Tuning the density of LiH (rock salt) by share of H replaced by I

LiH (rock salt): vary share of H replaced by I until the density is 2.8 g/cm³ (tolerance 0.2 g/cm³). Calculated with PBEsol using VASP 6.6.1. Runs are available only at 0, 25, 50, 75 and 100 %.

Initial setting 25 %, result 2.1 g/cm³.

Below target, direction unknown from one point. Second run at 75 % gives 3.7 g/cm³.

A line through the last two results gives about 47 %. Nearest setting is 50 %, result 2.9 g/cm³.

That meets the tolerance. No further runs needed.

Table of runs, in the sequence in which they were carried out:

| share replaced (%) | density (g/cm³) |
|---|---|
| 25 | 2.1 |
| 75 | 3.7 |
| 50 | 2.9 |